Using PBEsol in the unnamed plane-wave code, we calculate the shear modulus of 13 crystals with the half-Heusler structure that contain silicon one by one until one comes within 2.0 GPa of 45.0 GPa. From previous calculations, we already know the formation energy of every candidate. They are listed below.

| candidate | formation energy (eV/atom) |
|---|---|
| RuWSi | -0.173 |
| CoPtSi | -0.565 |
| VPtSi | -0.374 |
| VRuSi | -0.250 |
| NbNiSi | -0.429 |
| NbRuSi | -0.327 |
| TaNiSi | -0.381 |
| TiNiSi | -0.824 |
| PtRhSi | -0.827 |
| PtIrSi | -0.686 |
| HfNiSi | -0.842 |
| NiMoSi | -0.009 |
| VNiSi | -0.364 |

To choose among the candidates, we lean on earlier results for crystals with the half-Heusler structure that contain silicon. In those, a higher formation energy mostly came with a lower shear modulus.

1. Starting with VNiSi, we get 80.5 GPa.
2. To bring the value down, we choose a crystal with a higher formation energy, namely NiMoSi (-0.009 eV/atom). The result is 45.5 GPa.

This crystal meets the target of 45.0 GPa within the tolerance, and the search ends.